### Dependence of the density of Zn3CdHgS5 (R3m) on biaxial strain in the (0001) plane

The biaxial strain in the (0001) plane at which Zn3CdHgS5 (R3m) has a density of 5.063 g/cm³ (tolerance 0.009 g/cm³) is determined from a series of Stillinger-Weber calculations with LAMMPS. Calculations are available only at -1.6, -0.8, 0, +0.8 and +1.6 %.

An initial calculation at 0 % gives 5.113 g/cm³. It is known that stretching a crystal usually lowers its density. As the value so far is too high, the search continued with +0.8 %. The result was 5.068 g/cm³. The deviation from the target 5.063 g/cm³ is within the tolerance, so the search stops here.